## GaAlP2 (P3m1): volume per atom against biaxial strain in the (0001) plane

The question is what biaxial strain in the (0001) plane brings the volume per atom of GaAlP2 (P3m1) to 21.2 Å³, give or take 0.1 Å³. It is settled by r2SCAN calculations in GPAW. Runs are possible only at -2, -1, 0, +1 and +2 %.

A first run is made at 0 %. It gives 20.6 Å³. So far the result is too low. It is known that stretching a crystal usually gives it more volume. The search therefore moves to +2 %, which gives 21.2 Å³. This lies close enough to the target of 21.2 Å³, and the search stops after two runs.